Using HSE06+D3(BJ) in the unnamed plane-wave code, we will search for the strain along [100] under uniaxial stress at which the volume per atom of GaInS3 (Cmc2_1) comes to 21.46 Å³, allowing a deviation of 0.01 Å³. For this question, the allowed settings are -3, -2, -1 and 0 %. A run at any other setting is not possible.

Our first try is at -2 %, and it gives 21.32 Å³. So far the value is too low. Since stretching a crystal usually gives it more volume, the next setting should lie on the side this points to, so we try -1 %. It gives 21.40 Å³.

Using a straight line through the two latest results, the estimate is about -0.2 %. The closest setting we can use is 0 %, and it yields 21.46 Å³. That is within the tolerance of the target, so the search is finished.